Which biaxial strain in the (001) plane gives Li2PbAsN (P4/mmm) a density of 6.05 g/cm³, within 0.01 g/cm³? Runs with optB88-vdW in SIESTA settle it. The search is limited to -1, -0.5, 0, +0.5 and +1 %, as runs at other settings are not possible.

The search starts at 0 %, with a result of 6.03 g/cm³. The value so far is too low. Since stretching a crystal usually lowers its density, the next setting is -0.5 %. It gives 6.08 g/cm³. Between -0.5 % and 0 % the result crosses 6.05 g/cm³, yet neither setting lands within the tolerance. No setting in between is available. The nearest result is 6.03 g/cm³, from 0 %. Interpolating linearly gives about -0.20 %.